The question here is which pressure gives SrTiO3 (cubic perovskite) a density of 5.547 g/cm³, within 0.020 g/cm³. We calculate the density with PBEsol, using Quantum ESPRESSO. The calculations are possible at 0, 4, 8, 12 and 16 GPa and at no other setting.

At 0 GPa, our first run yields 5.164 g/cm³. So far the result is too low. We know that pressure raises the density. This points to 4 GPa, which yields 5.272 g/cm³. We fit a straight line to the last two runs and find the target at roughly 14.2 GPa. Running at 16 GPa, the nearest available setting, gives 5.558 g/cm³. This lies within the tolerance of the target, so the search ends after three runs.